At which share of Bi replaced by Pb does the lattice parameter a of Bi2Te3 (R-3m) come to 4.3701 Å, within 0.0010 Å? This is determined here by calculations with PBE+D3(BJ), carried out in Quantum ESPRESSO. Only the settings 0, 7.14, 12.5 and 25 % were available for the runs.

The first run, at 12.5 %, gives 4.3554 Å. The result falls short of the target, and one run is not enough to tell which way to go. At 7.14 %, the second run yields 4.3705 Å. The value is close enough to the target, and the search ends after two runs. An interpolation between the calculated points places the exact value of 4.3701 Å at about 7.28 %.